The question is which of 15 crystals of four elements has a maximum zone-centre phonon frequency without LO shift within 20.0 cm⁻¹ of 631.7 cm⁻¹. SevenNet-0 calculations in SevenNet 0.13.0 are done for one candidate at a time. The following table gives the mean nearest-neighbour distance of every candidate. These values come from earlier calculations.

\begin{tabular}{lrr}
\hline
candidate & structure & mean nearest-neighbour distance (Å) \\
\hline
CsRb3Br2Cl2 & I4/mmm & 3.424 \\
Bi4SbIO4 & C2/m & 2.507 \\
LiHf2GaO6 & P4/mmm & 2.184 \\
TiCrPb2O6 & P4/mmm & 2.116 \\
ScAl2RuO6 & R3 & 1.928 \\
Sc2FeRuO6 & R3 & 2.040 \\
Ca2AuBrO2 & R-3m & 2.317 \\
Ti2ZnNiO6 & R3 & 1.917 \\
AlGaInP3 & Cm & 2.410 \\
Al2InAsN4 & P-42m & 1.979 \\
Sr2TiPbO6 & Fm-3m & 2.169 \\
GaAu2BC2 & P-6m2 & 2.139 \\
Sr2LaTaO6 & Pmm2 & 2.109 \\
Sb2POF & P4/nmm & 2.467 \\
TiNb3CN3 & R3m & 2.181 \\
\hline
\end{tabular}

Earlier results for crystals of four elements show that those with a larger mean nearest-neighbour distance mostly have a lower maximum zone-centre phonon frequency without LO shift. This was used to guide the choice.

The search begins with Sb2POF, which gives 420.9 cm⁻¹. The value is below the target, and TiCrPb2O6, with a smaller mean nearest-neighbour distance of 2.116 Å, is tried next. It gives 449.0 cm⁻¹. Too low a value calls for a smaller mean nearest-neighbour distance. The next candidate, Ti2ZnNiO6 with 1.917 Å, gives 647.3 cm⁻¹. Since the result agrees with 631.7 cm⁻¹, this crystal is the one that was looked for.